Aim: to find the share of As replaced by Sb at which the lattice parameter a of AlAs (zinc blende) reaches 5.723 Å, within 0.020 Å. Method: PBE calculations in Quantum ESPRESSO. The available settings are limited to 0, 25, 50, 75 and 100 %, and each run uses one of these.

The first run is made at 50 % and gives 5.979 Å. The result lies above the target. A single run cannot indicate the direction of change, so a second is made at 100 %, returning 6.223 Å. Since the last step increased the distance to the target, the search turns to the other side, at 25 %, where the result is 5.857 Å. The change was in the right sense but too small. A run further along, at 0 %, yields 5.733 Å. This meets the target of 5.723 Å within the tolerance, and the search stops here.